### Finding a crystal with a set density among crystals of space group F-43m

Runs with LDA in SIESTA are used to find a crystal with a density of 7.85 g/cm³, within 0.20 g/cm³. There are 12 crystals of space group F-43m to choose from, and they are calculated one at a time.

For every candidate, the mean atomic mass is already known. It is given in the table below.

```
candidate   mean atomic mass (u)
SrTiGaIr                   99.36
LiCoIrSi                   71.54
Zr5SiN8                    42.59
BaSrZrPdO6                 51.86
AlNiRu2                    71.95
SiSn6O8                    57.89
BaAlCuH6                   25.99
Mn2CoSb                    72.64
BaTiSnPbO6                 60.71
AlNiCu2                    53.19
LiScCo4Se8                 65.67
Mg4HfSiO8                  30.84
```

For crystals of space group F-43m, earlier results link mean atomic mass and density. A higher value of one mostly comes with a higher value of the other. The choice of candidates follows this.

1. The search starts with BaAlCuH6. The result is 3.86 g/cm³.
2. The result is too low. So the search turns to a higher mean atomic mass. The choice is BaTiSnPbO6, at 60.71 u. Its result is 7.88 g/cm³.

This is within the tolerance. This crystal is the one sought.